### Screening crystals that contain bismuth for a chosen density

We are looking among 10 crystals that contain bismuth for one with a density of 5.19 g/cm³, give or take 0.30 g/cm³. Each candidate is calculated separately with PET-OMat-S in UPET 0.3.1.

We already have the mean atomic mass of each candidate, shown below.

```
candidate,structure,mean atomic mass (u)
PtBi,CsCl type,202.03
YPdBi,half-Heusler,134.77
InCuAuBi,P3m1,146.08
Ga2In2BiP3,Cm,83.87
KMgBi,P4/nmm,90.79
YBi2IO4,P4/mmm,87.22
BaCaMg4Bi4,P2/m,111.05
Nb4Bi2SbAs,Pc,123.28
Ag2AuBi,F-43m,155.42
La4BiSb3,Pm-3m,141.24
```

In earlier results for crystals that contain bismuth, the density was mostly higher where the mean atomic mass was higher. This tells us which candidate to try next.

1. For Ag2AuBi, the first candidate, the density is 12.16 g/cm³.
2. Since that is too high, we choose YBi2IO4, with a lower mean atomic mass of 87.22 u, and obtain 7.66 g/cm³.
3. Too high. We move to a lower mean atomic mass and take Ga2In2BiP3, with 83.87 u, which gives 5.28 g/cm³.

This is the crystal we were after, found after three runs.